Using PBE in VASP, we calculated the effective hole mass for one candidate at a time in order to find which of 12 crystals of three elements reaches 1.467 mₑ within 0.080 mₑ.

The band gap of each candidate, as obtained in earlier calculations, appears in the table below.

| candidate | structure | band gap (eV) |
|---|---|---|
| Sc2In3N5 | R-3m | 1.28 |
| CaMgTe4 | P2_1/c | 1.39 |
| LaTaO4 | P-4m2 | 2.05 |
| Cu2HgI4 | I-42m | 0.57 |
| Zn3CdTe4 | Amm2 | 0.79 |
| TaNbSe5 | Cm | 0.50 |
| PbTiO3 | cubic perovskite | 1.64 |
| ScTaO4 | I4_1md | 3.17 |
| CaTiO3 | cubic perovskite | 1.86 |
| GeSnC2 | P3m1 | 1.31 |
| HfSn3O8 | P2/m | 1.34 |
| TiGe3O8 | C2/m | 1.63 |

In previous work on crystals of three elements, crystals with a larger band gap were found for the most part to have a larger effective hole mass. This observation informed the order in which candidates were examined.

We began with Zn3CdTe4, for which the effective hole mass was calculated to be 0.167 mₑ. To raise the value, a candidate with a larger band gap was selected. Sc2In3N5, with 1.28 eV, gave 0.422 mₑ. The result lies below the target. The next candidate, TiGe3O8, has a larger band gap (1.63 eV) and gave 1.519 mₑ. As the value lies within the tolerance, this is the crystal sought, found after three runs.